Density of AgAuPt2 (P2/m) as a function of biaxial strain in the (001) plane

We search for the biaxial strain in the (001) plane that brings the density of AgAuPt2 (P2/m) to 17.450 g/cm³ within 0.030 g/cm³, using PBE in CP2K. The available runs cover -1.5, -0.75, 0, +0.75 and +1.5 % and no settings in between.

The search begins at -0.75 %, which gives 17.587 g/cm³.
The current result is too high, and stretching a crystal usually lowers its density. The search therefore tries +0.75 % next and obtains 17.314 g/cm³.
The linear estimate from the last two runs puts the target near 0.00 %. We run the closest setting, 0 %, and get 17.450 g/cm³.
The result lies within the tolerance, which ends the search after three runs.